Goal: the strain along [001] under uniaxial stress at which the density of SnO2 (rutile) reaches 7.033 g/cm³, within 0.006 g/cm³. Calculations use rigid-ion Morse in LAMMPS. The available settings are -2, -1, 0, +1 and +2 %. No others can be run.

At 0 %, the first calculation gives 6.971 g/cm³. The result is too low. From physics, stretching a crystal usually lowers its density. That points to -1 % as the next setting. -1 % gives 7.003 g/cm³. By a straight line through the last two results, the target lies near -1.9 %. -2 % is the closest setting available. It yields 7.037 g/cm³. The target was 7.033 g/cm³. This result is within the tolerance. No further runs are needed.

Below is the full list of runs, kept in the order they were made.

| strain (%) | density (g/cm³) |
|---|---|
| 0 | 6.971 |
| -1 | 7.003 |
| -2 | 7.037 |